Question: which of 10 crystals of three elements has an effective electron mass of 0.123 mₑ, within 0.020 mₑ? The effective electron mass is calculated for one candidate at a time with mBJ in VASP 6.6.1. Prior to the calculations, each structure was relaxed with r2SCAN. From earlier calculations, the minimum direct gap of each candidate is:

```
candidate,structure,minimum direct gap (eV)
ZnCdTe2,P3m1,1.868
TaInO4,Cmmm,4.051
SrCa2S3,P-3m1,4.085
Na2HgS2,I4/mmm,3.091
MgZnS2,Cm,4.400
AlGa7N8,Cm,3.297
Ca3ZnSe4,Pm-3m,0.459
In2SeS,Pmn2_1,2.173
KCdP,P4/nmm,1.822
Hg3SeS2,R3,0.444
```

Guided by earlier results for crystals of three elements, where a larger minimum direct gap mostly came with a larger effective electron mass, the search picks candidates accordingly. The first candidate is TaInO4, and its effective electron mass comes out as 0.959 mₑ. Too high. Moving to a smaller minimum direct gap, the next candidate is Hg3SeS2 (0.444 eV), which gives 0.063 mₑ. On a linear estimate, the target corresponds to a minimum direct gap of about 0.686 eV. Running Ca3ZnSe4, the closest remaining candidate at 0.459 eV, gives 0.111 mₑ. The crystal meets the requirement, so no further candidates are checked. Total: three runs.